Calculations with LDA in CP2K 2026.2, one candidate at a time, look for a maximum zone-centre phonon frequency without LO shift of 761.69 cm⁻¹ within 20.00 cm⁻¹ among 9 crystals of space group P-4m2. Each candidate's mean nearest-neighbour distance is already known from earlier calculations:

```
candidate,mean nearest-neighbour distance (Å)
Si3Ge,2.346
Al2PN,2.075
Ni2NCl,1.934
GaAlSb2,2.631
Al2GaInN4,1.926
Cd2TeS,2.604
AlGa3P4,2.342
GeSn2C,2.318
Zn3CdO4,1.984
```

For crystals of space group P-4m2, earlier results link a larger mean nearest-neighbour distance mostly to a lower maximum zone-centre phonon frequency without LO shift. The choice of candidates follows this. The first candidate, Si3Ge, gives 496.68 cm⁻¹. Since the target is undershot, the next candidate is Ni2NCl, whose mean nearest-neighbour distance is smaller at 1.934 Å, and it returns 758.54 cm⁻¹. Match found after two runs: this crystal meets 761.69 cm⁻¹ within tolerance.